The question addressed here is at which biaxial strain in the (0001) plane the density of ZrHfTeSe3 (P3m1) comes to 6.857 g/cm³ within 0.008 g/cm³. Calculations with rev-vdW-DF2 in VASP provide the answer. Calculations are available only at the settings -1.5, -1, -0.5 and 0 %.

The first run, at 0 %, gives 6.705 g/cm³.

It is known that stretching a crystal usually lowers its density. As the result so far is too low, the search moves to -0.5 %, where the value is 6.754 g/cm³.

By a linear estimate through the last two points, the target lies at about -1.55 %. The next run therefore uses -1.5 % and gives 6.859 g/cm³.

The result therefore matches the target of 6.857 g/cm³ within the tolerance, and no further runs are needed.

All runs described above appear in the table below, in the order of their execution.

```
strain (%)  density (g/cm³)
0                     6.705
-0.5                  6.754
-1.5                  6.859
```